The question is which of 12 antimony-doped crystals has a change in volume per atom of 0.505 %, within 0.100 %. We calculate the change in volume per atom one candidate at a time with r2SCAN in GPAW 26.7.0. From earlier calculations, the candidates have the following values of distance to the site's neighbours:

| candidate | crystal structure | defect | mean distance to neighbours (Å) |
|---|---|---|---|
| SiGe2 | I-4m2 | Sb-doped, cell of 30 atoms | 2.63 |
| SiGe6Sn | P3m1 | Sb-doped, cell of 32 atoms | 2.63 |
| Si3SnO8 | Cmmm | Sb-doped, cell of 24 atoms | 2.06 |
| HgCdTe2 | P-4m2 | Sb-doped, cell of 32 atoms | 2.74 |
| Cr3Si | Pm-3n | Sb-doped, cell of 32 atoms | 2.61 |
| Si3Ge2 | R-3m | Sb-doped, cell of 30 atoms | 2.60 |
| Si5SnC6 | Cm | Sb-doped, cell of 24 atoms | 2.08 |
| Be3CdSeS3 | P3m1 | Sb-doped, cell of 32 atoms | 2.36 |
| AuSnBi | P3m1 | Sb-doped, cell of 27 atoms | 2.74 |
| SiSn | zinc blende | Sb-doped, cell of 32 atoms | 2.64 |
| SnSeS | C2 | Sb-doped, cell of 24 atoms | 2.73 |
| In5As4P | R3m | Sb-doped, cell of 30 atoms | 2.77 |

The choice is guided by earlier results for antimony-doped crystals, where a larger distance to the site's neighbours usually came with a smaller change in volume per atom.

Our first run is on Sb-doped Be3CdSeS3, which gives 1.828 %. Too high. Next is Sb-doped Si3Ge2, whose distance to the site's neighbours is larger at 2.60 Å, and it gives 1.521 %. Since the value is too high, we try Sb-doped SnSeS, which has a larger distance to the site's neighbours of 2.73 Å. Result: 0.371 %. That is too low, so we move to a crystal with a smaller distance to the site's neighbours: Sb-doped SiSn, at 2.64 Å. It gives 0.571 %. So this is the one, and the search ends here.